This search looks for the biaxial strain in the (11-20) plane at which the mean nearest-neighbour distance of AlInP2 (P3m1) comes to 2.430 Å, within 0.002 Å, using PBEsol in VASP 6.6.1. For this question, the workflow performs runs at -2, -1, 0, +1 and +2 % and at no intermediate setting.

A first run at -2 % returns 2.386 Å. The current result is too low, and stretching a crystal usually moves its atoms apart. The next run therefore uses -1 % and yields 2.399 Å.

A straight line through the two latest results meets the target near +1.4 %, so the next run uses +1 % and returns 2.423 Å. A linear estimate from the last two runs puts the target near +1.6 %. We run at +2 %, the closest available setting, and obtain 2.434 Å. Between +1 % and +2 % there is no further setting, and the target of 2.430 Å sits between their results. Neither is within the tolerance. The search reports +2 % as the closest, at 2.434 Å, and estimates by a straight line that the target lies near +1.6 %.